Screening films with (10-10) faces for a set surface energy

The task: find, among 10 films with (10-10) faces, a crystal whose surface energy comes within 0.100 J/m² of 1.152 J/m². UPET computes one candidate after the other with PET-OMAD-S.

Each candidate's mean nearest-neighbour distance comes from earlier calculations and appears in the table below.

```
candidate         crystal structure    film  mean nearest-neighbour distance (Å)
MgSn2Br6(10-10)               P-31m   6.1 Å                               2.6903
Sn3Te2Se(10-10)               P-3m1  11.4 Å                               2.9300
TaNb3V2N6(10-10)              P-62m   8.7 Å                               2.0479
MgTe(10-10)                  P6_422  14.2 Å                               2.7544
CuSn(10-10)               NiAs type  10.6 Å                               2.5563
Ta2Nb2BC(10-10)               P-3m1   8.1 Å                               2.1718
V2AlC(10-10)               P6_3/mmc   7.5 Å                               2.1414
WAs(10-10)                 wurtzite   5.2 Å                               2.5098
Pb6SeS5(10-10)                P-3m1   3.7 Å                               2.6374
HgSe(10-10)                wurtzite  15.1 Å                               2.6129
```

Earlier results for films with (10-10) faces show that those with a larger mean nearest-neighbour distance mostly have a lower surface energy. This trend guides the choice of candidates.

MgTe(10-10) goes first, with a surface energy of 0.370 J/m². Too low. We turn to CuSn(10-10), whose mean nearest-neighbour distance is smaller at 2.5563 Å, and obtain 0.887 J/m². The last two results, joined by a straight line, suggest a mean nearest-neighbour distance of about 2.4548 Å. Among those left, WAs(10-10) (2.5098 Å) fits best. Its result is 0.946 J/m². The result falls short. The next candidate, Ta2Nb2BC(10-10), has a smaller mean nearest-neighbour distance of 2.1718 Å and yields 3.134 J/m². Here the trail runs out. To reach 1.152 J/m², the crystal should have a mean nearest-neighbour distance between 2.1718 Å and 2.5098 Å, judging by the results so far and the rule that steers the search. None of the remaining candidates lies in that range. The nearest result comes from WAs(10-10), which reaches 0.946 J/m².